The question is at which share of Al replaced by In the lattice parameter a of YAl3 (Cu3Au type) reaches 4.5254 Å, within 0.0200 Å. This is answered by calculations with PBE in the unnamed code. Only a fixed set of settings can be used for the runs, namely 0, 16.7, 66.7, 83.3 and 100 %.

The initial run was done at 83.3 % and yields 4.5939 Å.

This is too high, and from one run the direction to go is not known, so a second run is made at 66.7 %. It gives 4.5309 Å. This falls within the tolerance, so the search is complete after two runs.